The task is to find the biaxial strain in the (0001) plane at which the density of Ge7Sn3 (R3m) reaches 5.310 g/cm³, within 0.010 g/cm³. This is answered by calculations with PBEsol in SIESTA. Only the settings 0, +0.75, +1.5 and +2.25 % are available for the runs.

Starting at +2.25 %, the calculation gives 5.163 g/cm³. It is known that stretching a crystal usually lowers its density. As the value so far is too low, the next setting lies on the side this indicates, and the run at +0.75 % gives 5.278 g/cm³. A straight line through the last two runs reaches the target at about +0.33 %. The nearest available setting is 0 %, which gives 5.335 g/cm³. Neither 0 % nor +0.75 % gives a result within the tolerance, although the target of 5.310 g/cm³ lies between them and they are neighbours among the available settings. The nearer one is 0 %, with 5.335 g/cm³. By linear interpolation, the target would be reached at about +0.33 %.

The following table records each of the runs described above, in the order in which they were made.

| strain (%) | density (g/cm³) |
|---|---|
| 2.25 | 5.163 |
| 0.75 | 5.278 |
| 0 | 5.335 |